Among 17 films that contain oxygen, I looked for one with an ionisation energy of 4.60 eV within 0.20 eV, calculating the ionisation energy with HSE06@PBE in GPAW for one candidate at a time. Before these calculations, I had relaxed all structures with PBE.

Table 1 lists the band gap of each candidate, taken from earlier calculations.

```
candidate,crystal structure,film,band gap (eV)
Mg3ZnO4(11-20),P3m1,6.6 Å,4.04
MgZn5O6(10-10),P31m,4.9 Å,3.57
CsRbO(11-20),–,"8 Å, Rb at the surface",1.64
KSClO3(001),–,"7 Å, S at the surface",3.58
Ba2SO(11-20),P3m1,9.2 Å,3.08
RbLuSO(11-20),R3m,7.4 Å,3.39
NaNO2(010),Imm2,8.2 Å,3.74
Hf3W2O10(001),–,"8 Å, W at the surface",1.49
LaNbSi2O8(100),I-4m2,10.4 Å,4.26
Cs2O(11-20),R-3m,6.4 Å,1.85
Y2Si2O7(110),–,"11 Å, O at the surface",5.85
PbSeO3(001),P2_1/m,12.8 Å,4.45
In2Ge2O7(110),C2/m,10.6 Å,3.20
SnCO4(100),I-4,4.8 Å,3.70
LaLuO3(11-20),–,"8 Å, La at the surface",4.34
PbSbAsO6(11-20),P312,7.8 Å,3.97
MgSn2O3(010),P2_1/m,4.0 Å,3.44
```

Among films that contain oxygen, a larger band gap has in earlier calculations mostly gone together with a higher ionisation energy, and I relied on this to choose the next candidate. The first candidate was SnCO4(100), for which I obtained an ionisation energy of 9.15 eV. This is too high, so I turned to a crystal with a smaller band gap: CsRbO(11-20), whose band gap is 1.64 eV. It gave 2.95 eV. Drawing a straight line through the two most recent points, I expect the target at a band gap of roughly 2.19 eV. I therefore calculated Cs2O(11-20), whose band gap of 1.85 eV is the closest left, and obtained 3.30 eV. That is too low. Moving to a larger band gap, I calculated Ba2SO(11-20), whose band gap is 3.08 eV, and found 4.65 eV. The crystal thus meets the criterion, and the search was complete after four runs.